### Finding the pressure that gives PtSi (Pnma) its wanted lattice parameter b

At which pressure does the lattice parameter b of PtSi (Pnma) reach 3.535 Å, within 0.006 Å? Calculations with MACE-MPA-0 in MACE answer this. The available runs use 0, 5, 10 and 20 GPa, and nothing lies in between.

A first run at 0 GPa returns 3.597 Å. The current result is too high. Since pressure usually shortens the lattice parameters, the next run moves to 10 GPa, which gives 3.533 Å. With this value inside the tolerance, no further run is needed. The runs suggest, by interpolation, that exactly 3.535 Å lies at about 9.69 GPa.